Among 9 crystals of space group I-4m2 that contain oxygen, the search is for one with a band gap of 4.60 eV within 0.10 eV, using LDA calculations in SIESTA 5.4.2, one candidate at a time. Listed below is the volume per atom of every candidate, as obtained in earlier calculations.

| candidate | volume per atom (Å³) |
|---|---|
| TiSnO4 | 12.59 |
| Ti2SiGeO8 | 9.87 |
| ZrTiO4 | 12.53 |
| Zr2SiGeO8 | 11.12 |
| ZrHfO4 | 13.72 |
| ZrHfSi2O8 | 10.53 |
| Hf2SiGeO8 | 10.89 |
| Hf2SiSnO8 | 11.61 |
| SiSn2O2 | 18.39 |

Earlier results for crystals of space group I-4m2 that contain oxygen show that those with a larger volume per atom mostly have a smaller band gap, and this guides the choice. First in line is ZrHfSi2O8, whose band gap is 4.73 eV. Since the result is above the target, the next candidate has a larger volume per atom. The choice is Hf2SiGeO8 (10.89 Å³), which gives 4.78 eV. With Hf2SiGeO8, the result moves away from the target, so the volume per atom cannot be all that matters. The search proceeds. With the result too high, Zr2SiGeO8 is chosen for its larger volume per atom of 11.12 Å³. It yields 4.64 eV. Thus the crystal being looked for is found after three runs.